The aim is to find, among 12 crystals that contain selenium, a crystal with a band gap of 1.20 eV, to within 0.10 eV. Each candidate is calculated in turn with PBE+D3(BJ) in GPAW. The geometries come from an earlier relaxation with PBEsol.

Below, I list the known mean atomic mass of every candidate.

```
candidate           mean atomic mass (u)
Mg4TeSe2S (P2/m)                    51.9
HgPbSe2 (P4/mmm)                   141.4
AgSe (C2/c)                         93.4
Zn3CdHg2Se6 (Cm)                    98.6
Mg4Te2SeS (Amm2)                    57.9
Mg4Te2SeS (Pmm2)                    57.9
CuSeO4 (Cmcm)                       34.4
MgSe (wurtzite)                     51.6
Mg3SeS2 (P31m)                      36.0
Hg2SeS (P3m1)                      128.1
Cd4TeSe3 (P-43m)                   101.8
Mg2Cd2TeSe3 (P3m1)                  79.7
```

For crystals that contain selenium, earlier results show mean atomic mass and band gap mostly moving in opposite directions: a higher mean atomic mass usually means a smaller band gap. I pick candidates accordingly.

1. My first run is for Mg4TeSe2S. The band gap is 0.88 eV.
2. Below the target, so the next candidate should have a lower mean atomic mass. Mg3SeS2, at 36.0 u, gives 3.04 eV.
3. Fitting a straight line to the last two results gives a mean atomic mass of about 49.5 u. The nearest candidate left is MgSe, at 51.6 u, which gives 2.68 eV.

The search closes without a hit. Aiming at 1.20 eV, I expected the wanted mean atomic mass to fall between 51.6 u and 51.9 u, following the results so far and the search rule. No candidate left untried falls in that range. My closest result was 0.88 eV, for Mg4TeSe2S.